The aim is to find the strain along [100] under uniaxial stress at which the volume per atom of Fe2Co6NiSi3 (I4/mmm) equals 10.986 Å³ to within 0.005 Å³. Calculations were performed with MACE-MPA-0 in MACE. Calculations are available only at -2, -1, 0, +1 and +2 %.

The search starts at +2 %, with a result of 11.027 Å³.

Because stretching a crystal usually gives it more volume and the present value is too high, setting +1 % was taken next. It gave 10.988 Å³. With this result inside the tolerance, the search is complete. It required two runs.